At which biaxial strain in the (110) plane does Ga2HgSe4 (I-4) attain a minimum direct gap of 1.410 eV (tolerance 0.007 eV)? This is addressed with r2SCAN calculations performed in GPAW. Calculations are available only at the following settings: -3, -2, -1 and 0 %.

The first setting, 0 %, yields 1.451 eV.

With the first result, obtained at the end of the range, exceeding the target, the remaining candidates all lie on one side. −1 % follows and yields 1.433 eV.

From a straight line through the last two runs, the target lies at about −2.3 %. The run at −2 %, the closest available setting, gives 1.396 eV.

Neither −2 % nor −1 %, two neighbouring settings whose results enclose the target of 1.410 eV, comes within the tolerance. −2 % is closest, with 1.396 eV. By linear interpolation, the target would be reached at about −1.6 %.